The aim of this numerical experiment is to find, among 13 crystals that contain scandium, one whose maximum zone-centre phonon frequency without LO shift is 672.54 cm⁻¹ within 20.00 cm⁻¹. The maximum zone-centre phonon frequency without LO shift is calculated with PET-OMAD-S in UPET, one candidate at a time. Earlier calculations provide the bulk modulus for every candidate, and these values are collected in the table below.

| candidate | bulk modulus (GPa) |
|---|---|
| ScAl6Cu6 (Immm) | 112.0 |
| ScGaO3 (R3c) | 184.8 |
| YSc3Sb4 (R-3m) | 66.6 |
| Sc4Al3GaN8 (Pm) | 214.1 |
| Sc5In2N7 (C2/m) | 191.4 |
| Y2ScAlN4 (R3m) | 185.5 |
| CaSc2Si2 (P4mm) | 38.4 |
| Sc5PN4 (C2/m) | 148.2 |
| Sc8AlInN10 (R-3m) | 193.1 |
| Sc2AlInN4 (P2/m) | 206.8 |
| ScAgTeS (Pmm2) | 53.2 |
| YScAl2P4 (R-3m) | 97.9 |
| Sc3V3N8 (P-6) | 122.8 |

The choice of candidate follows a trend seen in earlier results for crystals that contain scandium: where the bulk modulus is higher, the maximum zone-centre phonon frequency without LO shift is mostly higher as well. The calculation for ScGaO3, the first candidate, yields 635.72 cm⁻¹. Since the result lies below the target, we turn to a crystal with a higher bulk modulus, namely Sc8AlInN10 at 193.1 GPa. It gives 658.60 cm⁻¹. With this value inside the tolerance, the crystal sought has been found, and the search ends after two runs.